# Mean nearest-neighbour distance of MgZn5O6 (Cm) as a function of share of Zn replaced by Cd

Using CP2K 2026.2 with PBE+D3, we search for the share of Zn replaced by Cd that brings the mean nearest-neighbour distance of MgZn5O6 (Cm) to 2.09 Å within 0.02 Å. Calculations are available only at 0, 40, 60 and 100 %.

At 0 %, the result is 1.99 Å. An end setting was tried first, and its result fell below the target. Settings on one side are left, so 40 % is run next, yielding 2.03 Å. The direction is right, the step too small. At 100 %, further on, the result is 2.15 Å. The linear estimate is about 70 %. Its nearest available setting, 60 %, returns 2.05 Å. Settings 60 % and 100 % are neighbours whose results enclose the target of 2.09 Å. Neither is within tolerance, so no setting qualifies. The closest result, 2.05 Å, comes from 60 %. A linear estimate places the target at about 76 %.